Finding a crystal with the wanted maximum zone-centre phonon frequency without LO shift among crystals of space group C2/m

Using PET-OMAD-S in UPET, we go through 9 crystals of space group C2/m one by one, looking for a maximum zone-centre phonon frequency without LO shift of 322.4 cm⁻¹ within 20.0 cm⁻¹. For every candidate, the mean atomic mass is known in advance. Here they are:

| candidate | mean atomic mass (u) |
|---|---|
| Ca6GaAu | 63.4 |
| W3Mo2Si10 | 68.3 |
| NaTlSb2S4 | 74.9 |
| Zr3MoC4 | 52.2 |
| Ti5NbN6 | 34.7 |
| TiMo5N6 | 51.0 |
| AlCuAg | 66.1 |
| Cu3AuSn4 | 107.8 |
| Rh4Ru3 | 102.1 |

Earlier results for crystals of space group C2/m show that those with a higher mean atomic mass mostly have a lower maximum zone-centre phonon frequency without LO shift, which helps choose where to look next.

Our first calculation is for Ti5NbN6 and gives 618.4 cm⁻¹. The value lies above the target, and W3Mo2Si10, whose mean atomic mass of 68.3 u is higher, is tried next. The result is 427.2 cm⁻¹. The result is too high, so the next mean atomic mass should be higher. NaTlSb2S4 has 74.9 u. It gives 255.2 cm⁻¹. The search stops here without a match. Going by the results so far and the rule that guided the search, the crystal we are after should have a mean atomic mass between 68.3 u and 74.9 u, but none of the candidates not yet tried falls in that range. The closest result came from NaTlSb2S4, at 255.2 cm⁻¹. This took three runs in total.